A target elastic constant C33 among crystals that contain strontium

Among 12 crystals that contain strontium, we search for one whose elastic constant C33 is 80.58 GPa within 4.00 GPa. The candidates are calculated one by one with PET-OMAD-S, using UPET 0.3.1. The candidates and their mean nearest-neighbour distance, as known from earlier calculations, are these:

```
candidate            mean nearest-neighbour distance (Å)
Sr6GaAs5 (P6_3/mcm)                                 2.83
BaSrAsI (R3m)                                       3.22
SrGaSnH (P3m1)                                      2.18
SrB2C2 (I4/mcm)                                     1.80
SrHf2W2S6 (P4/mmm)                                  2.50
SrIn2H2 (P-3m1)                                     2.08
SrMg2InSn (I4mm)                                    2.99
SrCuAuGe2 (I-4m2)                                   2.69
SrAl2InSb (P3m1)                                    2.82
SrHgO2 (R-3m)                                       2.09
SrMg2As2 (P-3m1)                                    2.77
Sr2PI (R-3m)                                        3.11
```

In crystals that contain strontium, as earlier results show, the elastic constant C33 mostly decreases as the mean nearest-neighbour distance becomes larger. This served as our guide in the search.

The first candidate is SrHf2W2S6, and its elastic constant C33 comes out as 134.71 GPa.

Since the value is too high, the next choice is SrMg2InSn, with a larger mean nearest-neighbour distance of 2.99 Å. Its result is 76.91 GPa.

This is within the tolerance of the target value, so this crystal is the one we wanted and no further candidates need to be checked.